This section determines the share of Au replaced by W at which the volume per atom of Au (bcc) reaches 17.643 Å³, within 0.080 Å³, using r2SCAN calculations in VASP 6.6.1. Calculations are available only at the settings 0, 25, 50, 75 and 100 %.

The opening run is made at 25 % and gives 16.964 Å³. To learn which way to move from a value below the target, a second calculation is carried out at 0 %. It gives 17.645 Å³. This is within the tolerance, and the search ends after two runs. Between the calculated points, the exact target of 17.643 Å³ corresponds to roughly 0.1 %.